Finding the strain along [010] under uniaxial stress at which BaNi2GeAs (C2/m) reaches a target uniaxial stress

We look for the strain along [010] under uniaxial stress at which BaNi2GeAs (C2/m) has a uniaxial stress of 0.65 GPa. A difference of 0.10 GPa is allowed. The runs use SevenNet-0 in SevenNet. We can only run the calculation at -2, -1, +1 and +2 %. No other settings are available.

The first setting is +2 %. It gives 1.46 GPa. From physics we know that more stretching needs more tensile stress. The current value is too high, so we move to +1 %. The result is 0.70 GPa. This is close enough to 0.65 GPa. The search ends after two runs.